Calculations with r2SCAN+rVV10, performed in VASP, are used to locate the share of O replaced by P at which Y3TiO6 (P-62m) has a density of states near the Fermi level of 0.01 states/eV per atom, within 0.02 states/eV per atom. The geometries were not optimised in these calculations but taken from an earlier relaxation with r2SCAN. Calculations are available only at the following settings: 0, 5.56, 8.33 and 16.67 %.

A first calculation at 0 % yields 0.34 states/eV per atom.

Since the first run already used an extreme setting and its result came out too high, there was no choice about the direction of the next step. That step was 5.56 %, with a result of 0.30 states/eV per atom.

Since the value is approaching the target but has not reached it, the following run is at 8.33 %. It returns 0.28 states/eV per atom.

The step helped but fell short, so the setting is pushed on to 16.67 %, giving 0.00 states/eV per atom.

This meets the target within the tolerance, and four runs were needed in all.

Between the runs, the value should pass through exactly 0.01 states/eV per atom at approximately 16.37 %.